Which of these 12 single layers has an ionisation energy of 5.29 eV, within 0.09 eV? We find out by calculating ionisation energy for one candidate after another with HSEsol in the unnamed plane-wave code. The atomic positions and cells were relaxed with PBEsol first.

Let's start from what we have: the band gap of every candidate, known from earlier calculations.

```
candidate  band gap (eV)
RuBr3                1.1
PbSeO3               4.9
Y2Sb4Te9             1.4
Bi2Sb4Te9            1.1
PbSO3                4.9
In2Sb4Te9            0.4
CrClO                3.3
Cr2BrClO2            3.1
AlBr3                5.3
Sc2Sb4Te9            1.2
CrBrO                2.9
IrBr3                3.2
```

In single layers, the trend from earlier results is that the ionisation energy is mostly higher where the band gap is larger. We'll let that guide the choice. Starting with CrBrO, the result is 6.93 eV. Since the result is above the target, we pick In2Sb4Te9 with its smaller band gap of 0.4 eV. That gives 5.15 eV. Since the result is below the target, we pick Bi2Sb4Te9 with its larger band gap of 1.1 eV. That gives 5.35 eV. That's within the tolerance of the target, so we have found our crystal.